**Searching crystals of space group R-3m for the desired transverse speed of sound**

The aim here is to find which of 8 crystals of space group R-3m has a transverse speed of sound of 1.9 km/s within 0.1 km/s, calculating the transverse speed of sound with PET-MAD-S 1.6 in UPET 0.3.1 for one candidate at a time. The following table gathers the volume per atom of the candidates, taken from earlier calculations.

```
candidate  volume per atom (Å³)
TaVSi2                   15.540
SrLa                     42.474
Hf3MoC4                  11.815
InSb                     28.080
Zr5SiN8                  12.692
Hf5SiN8                  12.315
InCuSn                   21.516
Ti5SiN8                  10.456
```

Earlier results for crystals of space group R-3m show that those with a larger volume per atom mostly have a lower transverse speed of sound, and this guided the choice of candidates.

1. The first calculation, for Zr5SiN8, gives a transverse speed of sound of 3.9 km/s.
2. Since the result lies above the target, the next candidate has a larger volume per atom. It is InSb, at 28.080 Å³, and it gives 1.9 km/s.

This crystal meets the target within the tolerance and ends the search.